This section determines, by PBE calculations in VASP, the strain along [110] under uniaxial stress that brings the density of La2PbS4 (I-42d) to 5.977 g/cm³ with a tolerance of 0.003 g/cm³. The available runs are restricted to -3, -1.5, 0, +1.5 and +3 %.

The search begins at −1.5 %, where the value is 5.971 g/cm³. It is known that stretching a crystal usually lowers its density. With the present value too low, the search therefore moves to −3 %, which returns 5.978 g/cm³. The target is reached to within tolerance, and the search ends.